Searching among crystals of space group F-43m for a crystal with a target density

The density is to be calculated with SCAN in VASP, one crystal at a time, until one of 12 crystals of space group F-43m is found with a value of 7.56 g/cm³, within 0.20 g/cm³. Known values of the mean atomic mass for the candidates are as follows.

| candidate | mean atomic mass (u) |
|---|---|
| Mg4SiPbO8 | 33 |
| BaSrZrNbO6 | 51 |
| ScHfIr4 | 165 |
| Mg4HfSiO8 | 31 |
| CaSO4 | 23 |
| CsKB6H6 | 17 |
| BaSrHfNbO6 | 59 |
| BaSrTiNbO6 | 46 |
| GeSn5N8 | 56 |
| BeWO4 | 43 |
| Mg4SiSnO8 | 27 |
| Li2AgPb | 82 |

A guide for the search comes from earlier results for crystals of space group F-43m. Within this group, a higher mean atomic mass mostly goes with a higher density.

BaSrTiNbO6 is calculated first, and its density is 5.88 g/cm³. Because the last result falls short of the target, BaSrHfNbO6 is taken next for its higher mean atomic mass of 59 u. Its result is 7.17 g/cm³. Since the value is too low, the next crystal should have a higher mean atomic mass. The choice is Li2AgPb, at 82 u, and it yields 7.47 g/cm³. With this the search is complete. This crystal meets the target of 7.56 g/cm³ within the tolerance.